The aim was to identify, among 13 crystals of space group C2/m that contain oxygen, a crystal whose minimum direct gap equals 1.524 eV to within 0.100 eV. Calculations at the G0W0@PBE level were run with VASP 6.6.1 for one candidate at a time. Prior to these calculations, the structures were relaxed with r2SCAN. The following table lists the candidates together with their known mean atomic mass.

| candidate | mean atomic mass (u) |
|---|---|
| Ge3PbO8 | 46 |
| Ge3SnO8 | 39 |
| Y2Si2O7 | 31 |
| HfTi3O8 | 38 |
| Si3SnO8 | 28 |
| V2Cd2O7 | 40 |
| ZrSi2GeO8 | 29 |
| Si3GeO8 | 24 |
| SiGe3O8 | 31 |
| HfTiGe2O8 | 42 |
| Na2LaYO4 | 42 |
| In2Si2O7 | 36 |
| V2Zn2O7 | 31 |

Among crystals of space group C2/m that contain oxygen, a higher mean atomic mass has mostly been found together with a smaller minimum direct gap in earlier results. The choice of the next candidate is guided by this.

A first calculation for HfTi3O8 gave 3.341 eV. Since the last result was too high, a candidate with a higher mean atomic mass was taken. For Ge3PbO8 (46 u), 1.504 eV was obtained. This crystal is therefore the one that was sought, and the search is ended.